The target here is a density of 6.073 g/cm³ for KLaSn2O6 (Amm2), accepted within 0.020 g/cm³. Runs at different values of the biaxial strain in the (010) plane are calculated with PET-OMat-S in UPET until one meets it. No run can be made at settings other than -2, -1, 0, +1 and +2 %.

Starting at +2 %, the calculation returns 5.952 g/cm³. The current result is too low. Since stretching a crystal usually lowers its density, the next setting is chosen on the side that corrects this, which is 0 %. It gives 6.112 g/cm³. The target falls between the results for 0 % and +2 %, so a setting between them is chosen next: +1 %, which gives 6.032 g/cm³. The search ends without a setting inside the tolerance. Between 0 % and +1 %, two adjacent settings, the result passes through 6.073 g/cm³, yet neither run is close enough. The nearer one is 0 %, giving 6.112 g/cm³, and a linear estimate puts the target at roughly +0.5 %.